### Screening crystals of space group P-43m for a target band gap

The task is to find, among 10 crystals of space group P-43m, one whose band gap is 0.314 eV within 0.040 eV. Calculations use PBEsol in VASP 6.6.1, one crystal at a time. For each candidate, the formation energy from earlier calculations is as follows.

| candidate | formation energy (eV/atom) |
|---|---|
| Mg3Ag2Se4 | −0.769 |
| Al3BP4 | −0.381 |
| GaB3P4 | −0.220 |
| GaB3As4 | 0.075 |
| Li4Zn4AsP3 | −0.535 |
| KMnCu3S4 | −0.446 |
| Hg4Se3S | −0.190 |
| K7LiS4 | −1.039 |
| Hg4Te3Se | −0.151 |
| Ti4Ni3PtGe4 | −0.763 |

The choice is guided by earlier results for crystals of space group P-43m: where the formation energy is higher, the band gap is mostly smaller.

Al3BP4 is run first and yields 0.994 eV. Too high. Next comes Hg4Te3Se, with a higher formation energy of −0.151 eV/atom, giving 0.000 eV. On a straight line through the last two points, the target lies near a formation energy of −0.224 eV/atom. GaB3P4 (−0.220 eV/atom) is nearest and yields 0.280 eV. Target met: GaB3P4 gives 0.280 eV, after three runs.